Using GPAW with PBEsol, a series of runs is made to locate the biaxial strain in the (0001) plane at which the in-plane stress of AlInS3 (R3c) matches −1.976 GPa to within 0.400 GPa. Runs may be carried out at -2, -1, +1 and +2 %, and at no other settings.

The search begins at −2 %, where the value is −3.845 GPa. It is known that more stretching needs more tensile stress. With the present value too low, the search therefore moves to +1 %, which returns 1.953 GPa. A straight line through the last two runs reaches the target at about −1.0 %. The nearest available setting is −1 %, which gives −1.787 GPa. The result is within tolerance, which concludes the search.